**Setting the maximum atomic spin moment of K2ReCl2F4 (P4/mmm) by variation of pressure**

A search was made for the pressure that brought the maximum atomic spin moment of K2ReCl2F4 (P4/mmm) to 2.174 μB, within 0.030 μB, using calculations with PBE in GPAW 26.7.0. No settings other than 0, 1.5, 3, 4.5 and 6 GPa could be used for the runs.

The first run, at 0 GPa, gave 2.858 μB. Because the opening run sat at an extreme of the range and its result exceeded the target, the search continued from the one side left open. Setting 3 GPa was tried next and yielded 2.247 μB.

The change was in the right direction but insufficient, so the setting was moved on to 6 GPa, which gave 2.001 μB. From a linear estimate based on the last two runs, the target was expected at about 3.9 GPa. The next run, at 4.5 GPa, gave 2.175 μB. This value satisfied the tolerance set for the target, and the search finished after four runs in total.